This search fixes the strain along [0001] under uniaxial stress for which MgZnO2 (P3m1) reaches a minimum direct gap of 1.629 eV, give or take 0.005 eV. Calculations: PBEsol, VASP 6.6.1. The setup allows runs at 0, +1.5, +3 and +4.5 % and at no other settings.

We start at 0 % and get 1.692 eV. Since the first run already uses an extreme setting and its value is too high, the search can only move one way. +1.5 % is next and gives 1.663 eV.

We fit a straight line to the last two runs, which hits the target near +3.3 %. The run at +3 %, closest to that, gives 1.627 eV. This meets the target of 1.629 eV, so no further runs are needed.